## Finding a target band gap on the k-point mesh among crystals of space group P6_3mc

Using PBE+U in VASP 6.6.1, we calculate the band gap on the k-point mesh of 11 crystals of space group P6_3mc one by one until one reaches 1.34 eV, within 0.05 eV. A gap below 0.1 eV counts as zero.

The mean atomic mass of each candidate is already known and is listed in the table below.

```json
[
  {"candidate": "Rb3K3MnO4", "mean atomic mass (u)": 44.78},
  {"candidate": "Na3Li3CoO4", "mean atomic mass (u)": 19.34},
  {"candidate": "Mn3Zn2SbO8", "mean atomic mass (u)": 38.95},
  {"candidate": "NiAg6O4", "mean atomic mass (u)": 69.99},
  {"candidate": "LiEuPb", "mean atomic mass (u)": 122.03},
  {"candidate": "MgV3HgO8", "mean atomic mass (u)": 38.90},
  {"candidate": "Cs3VF8", "mean atomic mass (u)": 50.14},
  {"candidate": "Li4EuLu3Sn4", "mean atomic mass (u)": 98.29},
  {"candidate": "Cs3Rb3CoO4", "mean atomic mass (u)": 70.73},
  {"candidate": "Sr4Gd3Cu3", "mean atomic mass (u)": 101.29},
  {"candidate": "Sr3MnRu2O9", "mean atomic mass (u)": 44.26}
]
```

For crystals of space group P6_3mc, previous results suggest a simple guide: where the mean atomic mass is higher, the band gap on the k-point mesh is mostly smaller. The candidates are picked with this in mind.

The first candidate is Sr4Gd3Cu3, with a band gap on the k-point mesh of 0.00 eV.

The result falls short, and the next choice is Sr3MnRu2O9, whose mean atomic mass of 44.26 u is lower. It yields 0.64 eV.

The value is too low. A lower mean atomic mass should help, so Na3Li3CoO4 (19.34 u) is next. Its result is 2.17 eV.

A linear estimate through the last two results gives a mean atomic mass of about 32.86 u. Next is MgV3HgO8, with 38.90 u, the closest among the remaining candidates. The result is 1.31 eV.

The search ends with this crystal, after four runs.